Locating a crystal with a chosen density among crystals of space group I4/mmm

Aim of this experiment: find, among 10 crystals of space group I4/mmm, one with a density of 12.291 g/cm³ (tolerance 0.300 g/cm³). Method: optB88-vdW in CP2K, one candidate after the other.

Each candidate is listed below with its mean atomic mass, which is known in advance.

```
candidate,mean atomic mass (u)
LuOs2Si2,122
ZrGa3,75
AlTc2,74
Cs2SnBr2Cl4,76
BaMg2Si2,48
Zr2Pd,96
Nb2W2C3,84
BaAl4,49
CaGe2,62
Sr2MoO4,48
```

To guide the choice, we rely on a trend seen in earlier results for crystals of space group I4/mmm: where the mean atomic mass is higher, the density is mostly higher as well. For Sr2MoO4, the first candidate, the density is 5.530 g/cm³. Too low. The next candidate should have a higher mean atomic mass, so we take Zr2Pd, whose mean atomic mass is 96 u. Result: 7.882 g/cm³. Since we are below the target, we move to a higher mean atomic mass. LuOs2Si2, at 122 u, gives 12.337 g/cm³. This crystal is therefore the one we were looking for, and the search ends after three runs.